Runs with rev-vdW-DF2 in VASP search for the biaxial strain in the (010) plane that brings the volume per atom of BN (Fmm2) to 9.6 Å³, within 0.1 Å³. Runs are possible only at 0, +1.5, +3 and +4.5 %.

Run one: 0 %, giving 8.9 Å³. Because stretching a crystal usually gives it more volume, a value that is too low calls for a move toward +3 %. There the result is 9.5 Å³. With 9.5 Å³, the run at +3 % meets the target. This took two runs in all.